We search 9 crystals that contain silicon for one with a density of 10.45 g/cm³ within 0.30 g/cm³, calculating density with PBEsol in VASP for one candidate at a time. Known values of mean atomic mass for all candidates are as follows.

```
candidate,mean atomic mass (u)
Zr2HfSiO8 (P-4m2),43.1
ZrTaSiGe (Pmmm),93.2
ZrSiGeC (P3m1),51.0
Au3SiSn3 (Cm),139.3
ZrSi2GeO8 (P3m1),29.0
Hf2V2SiGe (P4mm),93.3
WSiGe2O8 (Cmm2),40.4
MoSiC (I4mm),45.3
Si4Ge (R-3m),37.0
```

Candidates are ordered using a trend found earlier for crystals that contain silicon, in which a higher mean atomic mass mostly goes with a higher density.

The first candidate, ZrTaSiGe, gives a density of 9.11 g/cm³. The result is too low. Next is a crystal with a higher mean atomic mass: Hf2V2SiGe, with 93.3 u. It gives 9.81 g/cm³. The last value lies below the target. Moving to a higher mean atomic mass, Au3SiSn3 (139.3 u) is calculated, and 10.45 g/cm³ is obtained. This crystal is therefore identified as the one sought, and no further candidates are examined.